### Tuning the band gap of ZnCdTe2 (P3m1) through the pressure

Which pressure puts the band gap of ZnCdTe2 (P3m1) at 0.87 eV, allowing 0.02 eV either way? Runs with PBEsol in GPAW provide the answer. The calculations could be run only at 0, 1.5, 3 and 6 GPa.

A first run at 0 GPa returns 0.75 eV.
The first run sat at one end of the range of settings, and its result came out too low. That leaves settings on one side only. The next run, at 1.5 GPa, gives 0.84 eV.
That was the right direction, just too short a step. So we push on to 6 GPa. The result is 1.05 eV.
The runs at 1.5 GPa and 6 GPa bracket the target. A run at 3 GPa, in between, gives 0.92 eV.
The search stops here with no setting that fits. Neighbouring settings 1.5 GPa and 3 GPa give results on either side of 0.87 eV. Neither is within the tolerance. Setting 1.5 GPa comes closest, with 0.84 eV. Linear interpolation puts the target at around 2.1 GPa.